We seek, among 11 crystals of space group Cmmm that contain oxygen, one whose minimum direct gap is 2.134 eV within 0.100 eV, calculating the minimum direct gap of one candidate at a time with TPSS in VASP. Structures: relaxed with r2SCAN before these calculations.

The mean atomic mass of each candidate is already known:

<table>
<tr><th>candidate</th><th>mean atomic mass (u)</th></tr>
<tr><td>SiGeO4</td><td>27.5</td></tr>
<tr><td>MgZnO2</td><td>30.4</td></tr>
<tr><td>HfSn3O8</td><td>55.2</td></tr>
<tr><td>GeSnO4</td><td>42.6</td></tr>
<tr><td>WSO6</td><td>39.0</td></tr>
<tr><td>Zr3HfO8</td><td>48.3</td></tr>
<tr><td>ZnCdO2</td><td>52.4</td></tr>
<tr><td>WTeO6</td><td>50.9</td></tr>
<tr><td>WMoO6</td><td>47.0</td></tr>
<tr><td>HfTi3O8</td><td>37.5</td></tr>
<tr><td>CaZnO2</td><td>34.4</td></tr>
</table>

Earlier results for crystals of space group Cmmm that contain oxygen show that those with a higher mean atomic mass mostly have a smaller minimum direct gap. This guides the choice among the candidates. Run 1, WTeO6: 1.391 eV. Below the target, so the choice moves to a lower mean atomic mass. GeSnO4 (42.6 u) gives 1.243 eV. The result for GeSnO4 moved away from the target, against the rule of thumb. So mean atomic mass is not all that counts. The search continues. Since the last result is too low, the next candidate has a lower mean atomic mass: CaZnO2, at 34.4 u, giving 2.065 eV. This crystal is the one sought, and the search ends.